Among cadmium-doped crystals, a crystal with the wanted change in volume per atom

The task is to find, among 9 cadmium-doped crystals, a crystal whose change in volume per atom lies within 0.1 % of -0.4 %. Candidates are calculated one after the other with r2SCAN in the unnamed code.

For each candidate, the distance to the site's neighbours is already known from earlier calculations and is given below.

```
candidate  crystal structure                      defect  mean distance to neighbours (Å)
Li7Sn2                  Cmmm  Cd-doped, cell of 36 atoms                            3.091
AlNi7                  Fm-3m  Cd-doped, cell of 32 atoms                            2.555
In                       bcc  Cd-doped, cell of 32 atoms                            3.204
Zn3Al2Se6                 R3  Cd-doped, cell of 44 atoms                            2.627
InAg6Sn               P4/mmm  Cd-doped, cell of 32 atoms                            2.958
Pd2Si                   Pnma  Cd-doped, cell of 24 atoms                            2.611
NbAu3Te4               P-43m  Cd-doped, cell of 32 atoms                            2.797
ZnS                   P6_3mc  Cd-doped, cell of 48 atoms                            2.488
Mg4Ag3Au               Im-3m  Cd-doped, cell of 32 atoms                            2.888
```

Since earlier results for cadmium-doped crystals show that those with a larger distance to the site's neighbours mostly have a smaller change in volume per atom, the distance to the site's neighbours of each candidate offered a guide to where its change in volume per atom would lie.

The first result is that of Cd-doped Mg4Ag3Au: 0.3 %.

This is too high, so a crystal with a larger distance to the site's neighbours is next: Cd-doped Li7Sn2, whose distance to the site's neighbours is 3.091 Å. It gives 0.5 %.

Contrary to the rule of thumb, Cd-doped Li7Sn2 lies further from the target, which shows that the distance to the site's neighbours alone does not decide the result. The search goes on. With the value too high, a candidate with a larger distance to the site's neighbours follows. Cd-doped In, whose distance to the site's neighbours is 3.204 Å, gives -0.4 %.

The crystal therefore meets the condition, and no further candidates need to be checked.